We determine the pressure at which the lattice parameter a of SiC (P3m1) reaches 3.073 Å within 0.001 Å, using PET-MAD-S 1.6 calculations in UPET. Calculations are available only at the following settings: 0, 1.5, 3 and 4.5 GPa.

At 0 GPa, the initial calculation yields 3.081 Å.

The result so far is too high. Given that pressure usually shortens the lattice parameters, 1.5 GPa is chosen next and yields 3.073 Å. This lies within the tolerance, and the search ends.